The question is which biaxial strain in the (001) plane gives LiBr (rock salt) a minimum direct gap of 5.592 eV, within 0.008 eV. Runs at several settings with rSCAN in Quantum ESPRESSO 7.5 answer it. All geometries had been relaxed with PBE prior to the calculations reported here. For reference, the available settings are -1, 0, +1 and +2 %, and no others.

The first run, at +1 %, gives 5.521 eV. This is too low. One run does not show which way to go, so a second run is made at -1 %. It gives 5.616 eV. Since the runs at -1 % and +1 % bracket the target, we try 0 %, which lies between them. The result is 5.593 eV. After three runs, the answer is 0 %, where the value is 5.593 eV, in agreement with the target of 5.592 eV. Between the runs made, 5.592 eV is reached at about +0.01 %, according to an interpolation.